Which of 10 crystals that contain silver has a band gap of 1.98 eV, within 0.10 eV? The band gap is calculated with HSE06@PBE in GPAW 26.7.0, one candidate at a time. All structures had been relaxed with PBE before these calculations. Listed below is the mean atomic mass, already available, for each candidate.

```
candidate           mean atomic mass (u)
K4NaAgCl6 (Cmmm)                    41.7
Ag2ICl (R-3m)                       94.5
KAgBr2 (P4/mmm)                     76.7
Ag2PdP2O7 (C2/c)                    41.3
AgGaS2 (R3m)                        60.4
Ag2BrCl (Imma)                      82.8
TlAgSe (Pnma)                      130.4
Rb3Ag2AuC6N6 (P-1)                  45.8
AlAgSi2N4 (I-4)                     30.9
LaAgO2 (R-3m)                       69.7
```

Previous results for crystals that contain silver relate the two properties. Those with a higher mean atomic mass mostly have a smaller band gap, and this directs the choice. The search starts with Rb3Ag2AuC6N6, which gives 4.54 eV. This is too high, so a crystal with a higher mean atomic mass is next: Ag2ICl, with 94.5 u. It gives 1.73 eV. The last two results, taken on a straight line, point to a mean atomic mass near 90.2 u. The next candidate is therefore Ag2BrCl, at 82.8 u, which gives 1.96 eV. This crystal is the one sought, and the search ends.